## The pressure at which TiMoSiC (R3m) attains a chosen mean nearest-neighbour distance

We ask at which pressure the mean nearest-neighbour distance of TiMoSiC (R3m) reaches 2.2355 Å, within 0.0009 Å, and answer this with r2SCAN calculations in VASP. Runs are available at 0, 1.5, 3 and 6 GPa and at no other settings.

At 0 GPa, the starting point, the result is 2.2451 Å.

The value so far is too high. Since pressure usually brings the atoms closer together, the next run moved to 1.5 GPa, which gave 2.2405 Å.

The linear estimate based on the last two runs is about 3.1 GPa. Running at 3 GPa, the nearest setting on offer, gives 2.2361 Å.

This is close enough to 2.2355 Å to satisfy the tolerance, and the search stops at this point.